This section searches for the pressure that gives Mg (hcp) a transverse speed of sound of 3.301 km/s, within 0.008 km/s, using PET-OMAD-S in UPET. Only the settings 0, 0.5, 1 and 2 GPa can be used for runs.

At 0.5 GPa, the first calculation gives 3.347 km/s. Since the result is too high and a single point says nothing about the direction, we add a run at 2 GPa, which gives 3.461 km/s. Drawing a straight line through the last two results, we expect the target near -0.11 GPa. We run the closest available setting, 0 GPa, and get 3.303 km/s. With that, the target is reached within the tolerance and the workflow stops.